The task is to find the share of As replaced by P at which CaCdAsCl (P-6m2) has a lattice parameter a of 4.6520 Å, to within 0.0040 Å. The calculations use PBE in VASP. The choice of settings is limited to 0, 25, 50, 75 and 100 %.

The first run, at 0 %, gives 4.7204 Å. The first result, taken at an end of the range, was too high. This leaves only one direction open. Running with 25 % gives 4.6966 Å.

Fitting a straight line to the last two results puts the target near 72 %. The run at 75 %, the nearest setting, gives 4.6546 Å. The deviation from the target of 4.6520 Å is within the tolerance, so no further runs are needed.